The aim is to find which of 12 crystals that contain phosphorus has an effective electron mass of 0.04 mₑ, within 0.01 mₑ. The effective electron mass is calculated for one candidate at a time with PBEsol in CP2K. Structural relaxation preceded these calculations and was performed with PBE. The table below lists the band gap of each candidate as obtained in earlier calculations.

| candidate | structure | band gap (eV) |
|---|---|---|
| Na2NbPS6 | R3 | 0.529 |
| InP | wurtzite | 0.376 |
| Al2AsP | C2 | 1.374 |
| B3PN2 | Cmc2_1 | 2.915 |
| B6P5N | P31m | 0.794 |
| Al5GaAs5P | Pm | 1.174 |
| Al5GaAsP5 | Pmm2 | 1.324 |
| Al3In3As2P4 | Cm | 1.072 |
| Al6GaP7 | R3m | 1.403 |
| AlIn4P5 | R3m | 0.689 |
| GaInP2 | Pmc2_1 | 0.689 |
| GaP | wurtzite | 1.157 |

Previous results for crystals that contain phosphorus show band gap and effective electron mass rising together in most cases, those with a larger band gap having a larger effective electron mass. This was used to direct the search.

1. GaP is calculated first and gives 0.17 mₑ.
2. Since the result is too high, B6P5N is chosen next for its smaller band gap of 0.794 eV. Its calculated value is 0.33 mₑ.
3. The result for B6P5N moved away from the target, contrary to the rule of thumb, so the band gap does not alone determine the outcome. The search continues. To lower the result, a candidate with a smaller band gap is selected: InP (0.376 eV), giving 0.03 mₑ.

As the result lies within the tolerance, the search ended with this crystal.